The aim is the volume per atom that brings the pressure of ScAl (CsCl type) to 3 GPa within 1 GPa. The calculations use r2SCAN in VASP. Calculations are available only at 16.826, 17.4, 17.974, 18.548, 19.292, 20.268 and 21.033 Å³.

We begin at 17.974 Å³, which gives 6 GPa. The value so far is too high. Since a smaller volume means a higher pressure, the next run used 20.268 Å³, which gave -4 GPa. Drawing a straight line through the last two results gives about 18.66 Å³ for the target. At 18.548 Å³, the nearest setting available, the result is 3 GPa. The target of 3 GPa is thus met within the tolerance, and the search stops here.